Finding the biaxial strain in the (0001) plane that gives C (R-3m) a desired in-plane stress

At which biaxial strain in the (0001) plane does the in-plane stress of C (R-3m) come to 10.668 GPa, within a tolerance of 3.000 GPa? To answer this, a series of LDA calculations was run in CP2K. Calculations are available only at -2, -1, +1 and +2 %, so the answer can be given only in terms of these settings.

A first calculation at −1 % gives a value of −13.410 GPa.

The value obtained so far is too low, and since more stretching needs more tensile stress, the next run was placed at +1 %, which gave 12.121 GPa.

The result is thus within the tolerance, which concludes the search after two runs.